Which of 12 crystals of space group Imm2 that contain arsenic has an estimated Vickers hardness of 3.4 GPa, within 0.1 GPa? The estimated Vickers hardness is calculated with MACE-MPA-0 in MACE, one candidate at a time.

Earlier calculations provide the following mean nearest-neighbour distance for the candidates.

```json
[
  {"candidate": "AlGa4As4P", "mean nearest-neighbour distance (Å)": 2.440},
  {"candidate": "AlGa4Sb3As2", "mean nearest-neighbour distance (Å)": 2.552},
  {"candidate": "AlIn2As2P", "mean nearest-neighbour distance (Å)": 2.494},
  {"candidate": "Al3As2P", "mean nearest-neighbour distance (Å)": 2.410},
  {"candidate": "AlGa4As5", "mean nearest-neighbour distance (Å)": 2.479},
  {"candidate": "Ga5Sb4As", "mean nearest-neighbour distance (Å)": 2.612},
  {"candidate": "In3As2P", "mean nearest-neighbour distance (Å)": 2.611},
  {"candidate": "Al3In2Sb4As", "mean nearest-neighbour distance (Å)": 2.674},
  {"candidate": "Ga3As2P", "mean nearest-neighbour distance (Å)": 2.415},
  {"candidate": "Ga5AsP4", "mean nearest-neighbour distance (Å)": 2.391},
  {"candidate": "Al2GaSb2As", "mean nearest-neighbour distance (Å)": 2.554},
  {"candidate": "In5As4P", "mean nearest-neighbour distance (Å)": 2.640}
]
```

Previous results for crystals of space group Imm2 that contain arsenic relate the two properties. Those with a larger mean nearest-neighbour distance mostly have a lower estimated Vickers hardness, and this directs the choice.

The first candidate is Ga5Sb4As. Its estimated Vickers hardness comes out as 3.9 GPa. To bring the value down, a candidate with a larger mean nearest-neighbour distance is taken: In5As4P, at 2.640 Å. The result is 3.4 GPa. The target was 3.4 GPa. This crystal meets it within the tolerance, so the search stops here.